# Tuning the volume per atom of Mg3ZnO4 (I4/mmm) by biaxial strain in the (001) plane

For Mg3ZnO4 (I4/mmm), the biaxial strain in the (001) plane is sought that gives a volume per atom of 9.565 Å³ to within 0.020 Å³. Each setting is evaluated with rigid-ion Morse in LAMMPS 22 Jul 2025. Runs can be carried out at 0, +1.2, +2.4 and +3.6 %, and at no other settings.

A first calculation is made at 0 % and gives 9.409 Å³.

As the result is too low and stretching a crystal usually gives it more volume, the search moves to +1.2 %. That run gives 9.556 Å³.

With this value inside the tolerance, no further runs are needed.